**Tuning the minimum direct gap of Ge3N4 (P6_3/m) by strain along [0001] under uniaxial stress**

This search determines the strain along [0001] under uniaxial stress that brings the minimum direct gap of Ge3N4 (P6_3/m) to 3.324 eV, within 0.004 eV. Calculations use HSE06@PBE and are performed in GPAW. Structures used in these calculations had been relaxed with PBE. Runs are available only at the following settings: -2, -1, 0, +1 and +2 %.

First run: setting 0 %, result 3.297 eV. The value is too low, and the direction of change is not yet known. A second run at -1 % gives 3.323 eV. The result agrees with the target of 3.324 eV within the tolerance. The search is complete after two runs.